The aim is to find the share of Br replaced by Cl at which Na3LiBr4 (P-43m) attains a lattice parameter a of 6.439 Å, to within 0.020 Å. Calculations with PET-OMat-S in UPET 0.3.1 provide the answer. Runs are available at 0, 25, 50, 75 and 100 % and at no other settings.

The first run, at 75 %, gives 6.152 Å.
The first value is too low, but the way up is not yet clear. A run at 25 % gives 6.341 Å.
The direction is right, but the step falls short. At 0 %, further along, we obtain 6.437 Å.
This is within the tolerance of the target value, so the search ends.